The task is to find, among 12 crystals of three elements, a crystal whose minimum direct gap is 1.1 eV, within 0.1 eV. Each candidate is calculated in turn with PBE as implemented in SIESTA. For each candidate, the formation energy from earlier calculations is given in the table below.

| candidate | structure | formation energy (eV/atom) |
|---|---|---|
| Zr2Pb3O7 | I4/mmm | -2.2554 |
| Sc4N3F3 | C2 | -2.6298 |
| NaCu3O2 | R-3m | -0.5980 |
| In2PCl | Pmn2_1 | -0.4612 |
| Ge2SiN4 | Pm | -0.3990 |
| Na2MoO4 | spinel | -2.1385 |
| SiCO4 | P2_1 | -1.7662 |
| AlIn5P6 | Pm | -0.2915 |
| NaIO4 | F-43m | -0.1342 |
| YIn3O6 | R3 | -2.1250 |
| ScTaO4 | P-4m2 | -3.1309 |
| Hf2GeN4 | P2_1/m | -1.1085 |

Among crystals of three elements, a higher formation energy has mostly gone together with a smaller minimum direct gap in earlier results, and the choice of candidates is guided by this.

For ScTaO4, the first candidate, the minimum direct gap comes out as 2.9 eV. This is too high, so a crystal with a higher formation energy comes next: YIn3O6, whose formation energy is -2.1250 eV/atom. It gives 2.0 eV. From the last two results, a linear estimate suggests a formation energy of about -1.1191 eV/atom. We therefore calculate Hf2GeN4, whose formation energy of -1.1085 eV/atom is the closest left, and obtain 1.5 eV. The last two results define a straight line that reaches the target at a formation energy of about -0.2953 eV/atom. The nearest candidate still available is AlIn5P6, with -0.2915 eV/atom, and its result is 0.9 eV. A straight line through the last two results puts the target at a formation energy of about -0.5638 eV/atom. Of the crystals left, NaCu3O2 comes nearest, with -0.5980 eV/atom, and gives 1.2 eV. This value agrees with the target of 1.1 eV within the tolerance, so this crystal is the one looked for.